The task is to find the strain along [001] under uniaxial stress at which Zr3Hf3N4 (Cm) has a transverse strain of 0.249 %, within 0.050 %. Calculations with PET-OMat-S, run in UPET, provide the answer. The available runs cover -2, -1, +1 and +2 % and nothing in between.

A first run at −2 % returns 0.510 %. It is known that a crystal that is stretched in one direction usually shrinks across it. With the current value too high, the search moves to +1 % and obtains −0.244 %.

A straight line through the last two runs reaches the target at about −1.0 %. The nearest available setting is −1 %, which gives 0.249 %. The value meets the target of 0.249 % within the tolerance. The search is complete after three runs.